Which of 11 crystals of three elements has a shear modulus of 56.76 GPa, within 3.00 GPa? To answer this, we calculated the shear modulus of the candidates one at a time, with SevenNet-0 in SevenNet 0.13.0. For each of the candidates, the volume per atom is available from previous calculations, as shown below.

| candidate | structure | volume per atom (Å³) |
|---|---|---|
| Zr3Hf2O10 | C2/m | 11.2 |
| TaPO4 | Cmcm | 11.3 |
| Pb2ClF3 | R3m | 21.7 |
| TaRuO4 | Pmn2_1 | 11.5 |
| Co2NiPd | Pmmm | 12.2 |
| Mg5Cu2O7 | C2/m | 9.6 |
| TaNbCo4 | Pmma | 12.8 |
| YInN2 | Imm2 | 14.0 |
| ZnSiO3 | Pnma | 8.6 |
| Si7SnC8 | Pm | 11.2 |
| Ga5AsP4 | I-4m2 | 21.3 |

Within crystals of three elements, earlier results show the volume per atom and the shear modulus moving in opposite directions for the most part, with a larger volume per atom mostly meaning a lower shear modulus, and this informed the order of the search. We began with Zr3Hf2O10 and obtained a shear modulus of 98.10 GPa. That was higher than wanted, so the search continued with TaNbCo4, which has a larger volume per atom at 12.8 Å³. Its result was 55.11 GPa. The search therefore stopped with this crystal as the one being looked for.